This entry records the search for a crystal, among 9 films with (100) faces, with a minimum direct gap of 6.12 eV, within 0.10 eV. The minimum direct gap is calculated with PBE in the unnamed plane-wave code, one candidate at a time.

Earlier calculations provide the mean nearest-neighbour distance for every candidate, as given in the following table.

| candidate | crystal structure | film | mean nearest-neighbour distance (Å) |
|---|---|---|---|
| ZnSiO3(100) | C2/m | 5.0 Å | 1.77 |
| KAlF4(100) | I-4m2 | 18.3 Å | 1.88 |
| CsVAs2Te7(100) | C2 | 5.3 Å | 2.73 |
| Sr2ZrHfO6(100) | I4/m | 8.7 Å | 2.13 |
| Ga2InAs3(100) | Imm2 | 8.2 Å | 2.50 |
| Ga3As2P(100) | I-4m2 | 8.0 Å | 2.42 |
| Ga6Sb2AsP3(100) | C2 | 12.3 Å | 2.44 |
| SrCaTi2O6(100) | – | 8 Å, O at the surface | 2.00 |
| BaCdPF(100) | P4/nmm | 8.7 Å | 2.58 |

Earlier results for films with (100) faces show that those with a larger mean nearest-neighbour distance mostly have a smaller minimum direct gap. This trend guides the choice of the next candidate.

The search begins with BaCdPF(100), for which the calculated minimum direct gap is 1.14 eV. Too low. The search turns to KAlF4(100), whose mean nearest-neighbour distance of 1.88 Å is smaller, and finds 6.12 eV. With this result inside the tolerance, the crystal sought has been found after two runs.